The task is to find, among 14 crystals of space group P3m1, a crystal with an elastic constant C12 of 212 GPa, to within 7 GPa. Each candidate is calculated separately with PBE in VASP 6.6.1. We start from values found in earlier calculations. The following table gives the mean nearest-neighbour distance for each candidate.

```
candidate  mean nearest-neighbour distance (Å)
Si3GeSn2                                  2.46
Zn3HgTe4                                  2.70
Be3HgS4                                   2.15
VAlC2                                     1.94
SiGe2                                     2.43
MgCoO2                                    1.98
NbMoCN                                    2.21
Zn2CdHgS4                                 2.43
LiAgCl2                                   2.44
Cd2HgS3                                   2.58
AlGa2As2P                                 2.43
ZnCdO2                                    2.06
Al2BAs3                                   2.29
GaAlAs2                                   2.48
```

Earlier results for crystals of space group P3m1 show that those with a larger mean nearest-neighbour distance mostly have a lower elastic constant C12. We use this to guide the choice.

The search opens with Be3HgS4, whose elastic constant C12 turns out to be 45 GPa. Too low. To bring the value up, we move to a smaller mean nearest-neighbour distance. The next candidate is VAlC2 with 1.94 Å, and it gives 212 GPa. The result lies within the tolerance, so we have found the crystal we wanted after two runs.